Which of 10 films that contain zirconium has a surface energy of 1.81 J/m², within 0.04 J/m²? The surface energy is calculated for one candidate at a time, with PBE in CP2K 2026.2. The mean nearest-neighbour distance of each candidate is known from earlier calculations and is listed below.

```
candidate       crystal structure    film  mean nearest-neighbour distance (Å)
ZrHfC2(110)                P4/mmm   7.0 Å                                 2.27
ScZr2C3(001)               I4/mmm  20.8 Å                                 2.32
ZrNiSi2(100)               Pmn2_1   5.8 Å                                 2.45
ZrTiN2(110)                P4/mmm   4.5 Å                                 2.13
Zr2Ag(001)                 I4/mmm  12.1 Å                                 3.02
ZrSe2(100)                 Pca2_1   6.7 Å                                 2.57
ZrHfO4(100)                  Cmmm   6.8 Å                                 1.99
ZrNi(001)                    Cmcm  10.0 Å                                 2.59
ZrSi(001)                    Cmcm  17.0 Å                                 2.58
ZrHfTi2O8(100)               Imm2  10.1 Å                                 1.92
```

Among films that contain zirconium, a larger mean nearest-neighbour distance mostly goes with a higher surface energy, according to earlier results. The search uses this to choose the next candidate.

The first candidate is ScZr2C3(001), and its surface energy comes out as 1.71 J/m². This is too low, so a crystal with a larger mean nearest-neighbour distance is tried next: ZrNiSi2(100), whose mean nearest-neighbour distance is 2.45 Å. It gives 1.44 J/m². Contrary to the rule of thumb, ZrNiSi2(100) took the value further from the target. The mean nearest-neighbour distance is clearly not all that counts, and the search continues. Since the value is too low, we turn to ZrNi(001), with a larger mean nearest-neighbour distance of 2.59 Å. The result is 1.88 J/m². A linear estimate based on the last two results points to a mean nearest-neighbour distance of about 2.57 Å, and ZrSe2(100), the nearest remaining candidate at 2.57 Å, yields 0.66 J/m². The result lies below the target. The next candidate therefore has a larger mean nearest-neighbour distance: ZrSi(001), at 2.58 Å, which gives 1.80 J/m². That matches the target of 1.81 J/m², so this is the crystal that was sought.